# Screening crystals that contain lanthanum for a wanted band gap

Using ABINIT 10.8.3 with PBE, candidates among 12 crystals that contain lanthanum are calculated one by one until one has a band gap of 3.670 eV, within 0.100 eV. The crystal structures were relaxed beforehand with PBEsol. For each candidate the table gives the mean atomic mass, which is known beforehand.

```
candidate           mean atomic mass (u)
LaNbO4 (C2/c)                       49.3
La2LuScO6 (Pm)                      59.4
LaYNb2O8 (C2)                       45.1
La2Br3Cl3 (Pm)                      78.0
LaAl2BiO6 (R32)                     49.8
La2ScAlO6 (Pm)                      44.6
La2SO2 (P-3m1)                      68.4
LaLuAl2O6 (R32)                     46.4
Ba2LaAg5S6 (C2/m)                   81.8
Ba2LaAg5Te6 (C2/m)                 122.8
La2O3 (P-3m1)                       65.2
LaYAl2O6 (Imm2)                     37.8
```

Choice of candidate uses a trend from earlier results: among crystals that contain lanthanum, those with a higher mean atomic mass mostly have a smaller band gap.

Starting with La2LuScO6, the band gap comes out at 3.487 eV. The result is below target. Next comes LaAl2BiO6, whose mean atomic mass is lower at 49.8 u, and it gives 2.781 eV. For LaAl2BiO6 the value went the wrong way. The mean atomic mass alone does not decide the outcome. To bring the value up, LaYAl2O6 is chosen (mean atomic mass 37.8 u, lower). Result: 4.227 eV. Linear estimate: target at a mean atomic mass near 42.4 u. Of the remaining candidates, La2ScAlO6 at 44.6 u comes closest. Result: 3.961 eV. A straight line through the last two results puts the target at a mean atomic mass of about 52.0 u. Nearest among those left is LaNbO4 (49.3 u), which gives 3.674 eV. Match found. The search ends with this crystal.